Finding the biaxial strain in the (111) plane at which Si5Ge3 (P-43m) reaches a wanted density

We look for the biaxial strain in the (111) plane at which Si5Ge3 (P-43m) has a density of 3.52 g/cm³ (to within 0.01 g/cm³), using PBE in the unnamed code. Runs can be performed at -2.4, -1.2, 0, +1.2 and +2.4 %, but not at any intermediate setting.

Starting at 0 %, we obtain 3.45 g/cm³. The value we have is too low, and stretching a crystal usually lowers its density. This places the next run at -1.2 %, which returns 3.52 g/cm³. This lies within the tolerance, which completes the search.